## Finding the share of Pt replaced by Pd that gives YbPt5 (P6/mmm) the wanted lattice parameter c

The goal is a lattice parameter c of 4.392 Å for YbPt5 (P6/mmm), within 0.002 Å. We change the share of Pt replaced by Pd and calculate the lattice parameter c with r2SCAN, using VASP 6.6.1. Only the settings 0, 20, 60, 80 and 100 % can be used for the runs.

We start at 80 %. The result is 4.430 Å.

This is too high. One run does not show which way to go. So we make a second run at 20 %. It gives 4.397 Å.

The step helped, but not enough. The next run is further on, at 0 %. It gives 4.391 Å.

We are close enough to 4.392 Å now, so we stop. In total we made three runs.